Finding a crystal with a given minimum optical phonon frequency among crystals of space group R3m that contain phosphorus

This record follows a search through 11 crystals of space group R3m that contain phosphorus for a minimum optical phonon frequency of 126.5 cm⁻¹, within 2.0 cm⁻¹. Each candidate is calculated in turn with PET-OMat-S, using UPET 0.3.1.

Earlier calculations give the bulk modulus for every candidate, as shown in the following table.

| candidate | bulk modulus (GPa) |
|---|---|
| In4As3P | 50.25 |
| Li2Zn2AsP | 58.98 |
| Al5AsP4 | 79.01 |
| Ti2AlPd2P | 135.97 |
| GaBP2 | 104.37 |
| InBAsP | 73.24 |
| Ga4In3P7 | 66.02 |
| In5AsP4 | 55.80 |
| Al2Ga3Sb2P3 | 59.52 |
| Al2SbP | 59.49 |
| Ga5Sb2As2P | 53.81 |

Among crystals of space group R3m that contain phosphorus, a higher bulk modulus has mostly gone with a higher minimum optical phonon frequency in earlier results. We use this to pick the next candidate.

1. Starting with InBAsP, we obtain 77.4 cm⁻¹.
2. Since the value falls short of the target, GaBP2 was taken next because of its higher bulk modulus of 104.37 GPa. The result is 126.5 cm⁻¹.

This crystal meets the target of 126.5 cm⁻¹, and the search stops after two runs.